Calculations with PBEsol in VASP are used to search 14 crystals of space group P-62m that contain carbon for one whose formation energy comes to 0.692 eV/atom, allowing a deviation of 0.060 eV/atom, with one candidate calculated at a time.

The volume per atom of each candidate, known from earlier calculations, is listed in the following table.

```
candidate   volume per atom (Å³)
TaC                        11.92
TaNb5C3N3                  10.69
Fe6Ge2C                    10.76
Ta4Nb2C3N3                 10.96
Au6Si2C                    16.25
Ga2InTl3C3                 18.70
Y3H5C                      12.25
Ga2InHg3C3                 17.48
Ta3V7C6                    10.21
Ga2InAu3C3                 15.85
TaNb5C6                    10.97
Ta2NbC3                    11.34
Ga2InAg3C3                 15.76
Ni6Si2C                     9.88
```

Earlier results for crystals of space group P-62m that contain carbon show that those with a larger volume per atom mostly have a higher formation energy, and this trend guides the choice of candidates.

For the first candidate, Ta2NbC3, the result is -0.235 eV/atom. Because the value is below the target, Au6Si2C is tried next, since its volume per atom of 16.25 Å³ is larger. It returns 0.546 eV/atom. A linear estimate from the two latest results gives a volume per atom of about 17.17 Å³ for the target, and Ga2InHg3C3, which at 17.48 Å³ comes nearest among the remaining crystals, gives 0.728 eV/atom. This is accordingly the crystal that the search set out to find.